We look for the strain along [100] under uniaxial stress at which Nb3AlPtMo3 (Pmm2) has a volume per atom of 15.86 Å³, within 0.01 Å³, and run PBEsol calculations in VASP to find it. Runs exist only at the following settings: -3, -2, -1 and 0 %.

At 0 %, the first calculation yields 15.94 Å³. So far the result is too high. Because stretching a crystal usually gives it more volume, the next run uses -1 % and obtains 15.86 Å³. This value falls within the tolerance of the target, so the search ends here after two runs.